# Which of the crystals of two elements has the minimum direct gap we want?

Among 12 crystals of two elements, the aim is one with a minimum direct gap of 4.37 eV, give or take 0.20 eV. The minimum direct gap is calculated with HSEsol in the unnamed code for one candidate after another. These values rest on structures that had already been relaxed with a different method, PBE. Known values of mean atomic mass for all candidates are collected below.

\begin{tabular}{lr}
\hline
candidate & mean atomic mass (u) \\
\hline
GeO2 (rutile) & 34.88 \\
SiGe (zinc blende) & 50.36 \\
SiGe3 (R-3m) & 61.49 \\
SiC (R3m) & 20.05 \\
Al2O3 (C2/m) & 20.39 \\
ZnS (P6\_3mc) & 48.72 \\
BN (zinc blende) & 12.41 \\
AlN (wurtzite) & 20.49 \\
TiO2 (fluorite) & 26.62 \\
GaN (rock salt) & 41.87 \\
TiO2 (Pnma) & 26.62 \\
SnO2 (C222\_1) & 50.24 \\
\hline
\end{tabular}

A useful pattern holds for crystals of two elements in earlier results: a higher mean atomic mass mostly comes with a smaller minimum direct gap.

1. First up is GeO2, with a result of 3.00 eV.
2. Below the target, then. Next in line is TiO2 (fluorite), chosen for its lower mean atomic mass of 26.62 u, and it gives 3.22 eV.
3. Since the value is below the target, SiC (R3m) follows, its mean atomic mass of 20.05 u being lower. It returns 3.90 eV.
4. By a linear estimate from the last two results, the target lies near a mean atomic mass of 15.51 u. The closest remaining candidate is BN, at 12.41 u, which yields 10.50 eV.

In the end, no crystal turned up. Between 12.41 u and 20.05 u is where the mean atomic mass of the sought crystal ought to fall, according to both the rule behind the search and the values obtained so far, but every candidate not yet tried lies outside that band. The best near miss was SiC (R3m), at 3.90 eV.